The aim is to find the thickness of a film with (001) faces at which the band gap of SnO2 (Fd-3m) equals 1.120 eV to within 0.007 eV. Calculations were performed with LDA in CP2K 2026.2. Within this data set, the setting takes the values 4.5, 6.7, 9 and 11.2 Å only.

The initial calculation at 4.5 Å yields 1.312 eV. A value that is too high at the very end of the range leaves only the settings on one side to be tried, and the search accordingly moved to 9 Å, where the result was 1.136 eV. Moving on in the same direction to 11.2 Å gives 1.119 eV. This is within the tolerance, and the search ends after three runs.